### Screening crystals that contain cadmium for a target minimum direct gap

The search covers 14 crystals that contain cadmium. For each candidate, GPAW 26.7.0 calculates the minimum direct gap with PBE. The target is 1.03 eV, with a tolerance of 0.20 eV. The following table lists the volume per atom of each candidate. These values come from earlier calculations.

| candidate | structure | volume per atom (Å³) |
|---|---|---|
| CdPb2SeS2 | P3m1 | 25.70 |
| ZnCdSe2 | P3m1 | 26.51 |
| Ba3CdP2O | P4/mmm | 33.00 |
| ZnCdTe2 | P-4m2 | 32.47 |
| MgCd3Te4 | Amm2 | 35.48 |
| Zn2CdTe2Se | P3m1 | 29.41 |
| MgZnCdS3 | P3m1 | 22.98 |
| BaCdFeH6 | F-43m | 11.18 |
| CaCdC2O6 | R-3 | 12.34 |
| ZnCdHg2S4 | Cm | 24.87 |
| Mg4CdO5 | Immm | 10.51 |
| CdPbTe2 | R3m | 41.72 |
| Zn2CdHgS4 | P-42m | 23.11 |
| Ca3CdF8 | Cmmm | 13.90 |

Earlier results for crystals that contain cadmium show that those with a larger volume per atom mostly have a smaller minimum direct gap. This guides the choice of candidates.

The search starts with ZnCdHg2S4. The result is 0.35 eV. The value is too low. MgZnCdS3 is calculated next, because its volume per atom of 22.98 Å³ is smaller. The result is 1.62 eV. The linear estimate through the last two points is a volume per atom of about 23.86 Å³. No remaining candidate matches it exactly. Zn2CdHgS4 is nearest, at 23.11 Å³, and gives 0.91 eV. This is the crystal the search was looking for. It was found after three runs.